## Tuning the density of ZrHf (WC type) by pressure

The aim is the pressure that brings the density of ZrHf (WC type) to 10.03 g/cm³ within 0.02 g/cm³. The calculations use PBE in Quantum ESPRESSO 7.5. Calculations are available only at 0, 1.5, 3 and 4.5 GPa.

Starting at 0 GPa, we obtain 9.75 g/cm³.

The value so far is too low. Since pressure raises the density, the next run used 3 GPa, which gave 10.03 g/cm³.

The target of 10.03 g/cm³ is thus met within the tolerance, and the search stops here.